### Minimum direct gap across a set of crystals that contain arsenic

The aim is to find, among 14 crystals that contain arsenic, one with a minimum direct gap of 2.0 eV within 0.1 eV. Candidates are calculated one after the other with r2SCAN in the unnamed code. Structural relaxation was done separately, with PBE, before these calculations.

For all candidates, the mean atomic mass is known in advance:

| candidate | structure | mean atomic mass (u) |
|---|---|---|
| NaCdAsO4 | Pnma | 39.2 |
| Al2AsP | R3m | 40.0 |
| Ga2In3As2P3 | Cm | 72.7 |
| AlInAsP | R3m | 61.9 |
| Mg4As2O9 | P-3 | 26.1 |
| Ga4InAs5 | R3m | 76.8 |
| Ga2InAs3 | Imm2 | 79.8 |
| Ba2Cd2BiAsF2 | P4mm | 102.7 |
| Ga3As2P | Imm2 | 65.0 |
| AlGa2In2As5 | R3m | 77.1 |
| OsAsP | Pmn2_1 | 98.7 |
| In5As2P3 | Cm | 81.7 |
| CaLiAs | P-62m | 40.6 |
| Al5As2P3 | R3m | 37.8 |

The choice is guided by earlier results for crystals that contain arsenic, in which a higher mean atomic mass mostly coincides with a smaller minimum direct gap. The first candidate is Ga3As2P, with a minimum direct gap of 1.1 eV. The value is too low, so we turn to CaLiAs, whose mean atomic mass is lower at 40.6 u. Its result is 1.7 eV. Joining the last two results by a straight line gives about 28.4 u as the mean atomic mass for the target. Mg4As2O9, with 26.1 u, is nearest among those left and gives 1.9 eV. This result lies within the tolerance, so this crystal is the one looked for.